We look for the biaxial strain in the (001) plane at which the strain normal to the plane of MgZn4CdO6 (P2/m) reaches 0.7 %, within 0.1 %, and answer this with PBEsol calculations in VASP. At present the workflow accepts just the settings -1.6, -0.8, +0.8 and +1.6 %.

At +1.6 %, the first calculation yields −1.4 %. The result so far is too low. Since a crystal that is stretched in a plane usually gets thinner across it, the search moves to −0.8 %, which gives 0.7 %. This falls within the tolerance, which completes the search in two runs.